Locating the pressure at which Na2Te (antifluorite) reaches the wanted density

This search fixes the pressure for which Na2Te (antifluorite) reaches a density of 3.602 g/cm³, give or take 0.030 g/cm³. Calculations: PBEsol, VASP 6.6.1. We can run the calculations only at 0, 1.5, 3, 4.5 and 6 GPa.

We start at 0 GPa and get 3.042 g/cm³. We know that pressure raises the density. With the value too low, the next setting is 1.5 GPa, and it returns 3.242 g/cm³. From the last two runs a straight line gives roughly 4.2 GPa. We take 4.5 GPa as the nearest setting. Result: 3.555 g/cm³. Right direction, too short a step. The next run at 6 GPa gives 3.686 g/cm³. The available settings offer no match. 4.5 GPa and 6 GPa are neighbours whose results enclose 3.602 g/cm³, and both miss it by more than the tolerance. The nearest is 4.5 GPa, which gives 3.555 g/cm³, and a straight line between the results crosses the target near 5.0 GPa.